# Mean nearest-neighbour distance of CsPH2O4 (P2_1) as a function of biaxial strain in the (001) plane

A target mean nearest-neighbour distance of 1.4569 Å, with a tolerance of 0.0004 Å, is set for CsPH2O4 (P2_1). The required biaxial strain in the (001) plane is located by calculations with r2SCAN in the unnamed plane-wave code. No settings other than -2.4, -1.6, -0.8 and 0 % can be used for runs.

The initial calculation is performed at −2.4 % and yields 1.4498 Å.

The value obtained so far is too low. Since stretching a crystal usually moves its atoms apart, −0.8 % was run next, and 1.4569 Å was obtained.

The result is close enough to 1.4569 Å, so the search is ended. In total, two runs were made.